Here we have 10 crystals that contain lithium. We want one whose band gap is 4.905 eV, give or take 0.200 eV. The runs use LDA in VASP, one candidate at a time.

Below is the formation energy of each candidate, as found in earlier calculations.

| candidate | formation energy (eV/atom) |
|---|---|
| Li2AgAu5 (C222) | -0.349 |
| LiMgAuSn (F-43m) | -0.480 |
| BaCaLi2H6 (Fm-3m) | -0.650 |
| SrLiSb (Pnma) | -1.029 |
| LiCdCo4Au2 (Pmmm) | 0.324 |
| Li8SiO6 (P6_3cm) | -2.468 |
| Li3AlGa2O6 (C2/m) | -2.595 |
| LiGe3P3 (Pmc2_1) | -0.188 |
| Li2Ge2O5 (Ccc2) | -2.161 |
| Li3Zn2SbO6 (C2/m) | -2.030 |

Earlier results hold a useful hint for crystals that contain lithium. Those with a higher formation energy tend to have a smaller band gap. So the formation energy guides the search.

We start with LiCdCo4Au2. The result is 0.000 eV.

This lies below the target. So we move to a lower formation energy. Li2Ge2O5 has -2.161 eV/atom and gives 3.438 eV.

Too low. We need a lower formation energy, so we take Li3AlGa2O6 (-2.595 eV/atom). It gives 4.780 eV.

This crystal meets the target of 4.905 eV. The search ends after three runs.